### Finding the biaxial strain in the (10-10) plane that gives SiGe (P-6m2) a chosen density

Using GPAW with PBE, we search for the biaxial strain in the (10-10) plane at which SiGe (P-6m2) reaches a density of 3.680 g/cm³, within 0.009 g/cm³. Calculations are available only at the following settings: 0, +0.8, +1.6 and +2.4 %.

Our starting point is 0 %, which gives 3.787 g/cm³. The value so far is too high. Since stretching a crystal usually lowers its density, the next setting should lie on the side this indicates, so we try +1.6 %. It gives 3.698 g/cm³. The direction was right, but the step was too small. A run further on, at +2.4 %, gives 3.653 g/cm³. The search ends without a matching setting. Between +1.6 % and +2.4 %, which lie next to each other, the result passes through 3.680 g/cm³, but neither of them comes within the tolerance. Of the two, +1.6 % is closer, with 3.698 g/cm³. Interpolating linearly, the target would be reached at about +1.92 %.